Calculations with r2SCAN+D3(BJ) in the unnamed code are used to find the strain along [110] under uniaxial stress that brings the maximum zone-centre phonon frequency without LO shift of SiO2 (I-42d) to 1128 cm⁻¹ within 1 cm⁻¹. Only the following settings can be evaluated: 0, +1, +2 and +3 %.

An initial run is made at 0 % and gives 1121 cm⁻¹.

The first run used the setting at one end of the available range, and its result was too low. Only settings on one side therefore remain, and the next run uses +2 %. It gives 1128 cm⁻¹.

This is within tolerance. The setting +2 %, giving 1128 cm⁻¹, is therefore accepted after two runs.